At what share of Th replaced by Gd is the net spin moment per atom of ThFe3 (R-3m) equal to 2.922 μB, within 0.080 μB? PBEsol+U calculations in VASP give the answer. All geometries come from an earlier relaxation with PBEsol. Runs are possible only at the following settings: 0, 33.3, 66.7 and 100 %.

At 0 % the result is 1.370 μB.
Starting at the extreme setting left a value that is too low. Every remaining setting lies on one side. The next run uses 66.7 % and gives 2.513 μB.
A linear estimate from the last two runs puts the target near 91 %. The closest setting, 100 %, gives 2.958 μB.
The result lies within the tolerance, so no further run is needed.